Picking from crystals with the wurtzite structure by band gap

The question now is which of 10 crystals with the wurtzite structure has a band gap of 0.509 eV, to within 0.090 eV. I calculate the band gap with PBEsol in FLEUR, one candidate at a time. These values rest on structures that had already been relaxed, using r2SCAN rather than the present method. The following table gives the mean atomic mass of the candidates, which is known beforehand.

```
candidate	mean atomic mass (u)
InP	73
CdSe	96
InSb	118
InN	64
ZnSe	72
SnC	65
SiC	20
GeC	42
ZnS	49
InAs	95
```

Within crystals with the wurtzite structure, earlier results point to a trend: the mean atomic mass and the band gap mostly move in opposite directions. I choose the next candidate with this in mind. For SiC, the first candidate, I find 2.131 eV. Too high, then. I move to ZnSe, whose mean atomic mass is higher at 72 u, and get 1.218 eV. Drawing a straight line through the two latest points, I expect the target at a mean atomic mass of about 112 u. I take InSb, at 118 u, the nearest one left, and obtain 0.000 eV. A linear estimate from the last two runs gives a mean atomic mass of about 99 u. The closest candidate still available is CdSe, at 96 u, and it comes out at 0.482 eV. That meets the target 0.509 eV within the tolerance, so the search ends with this crystal.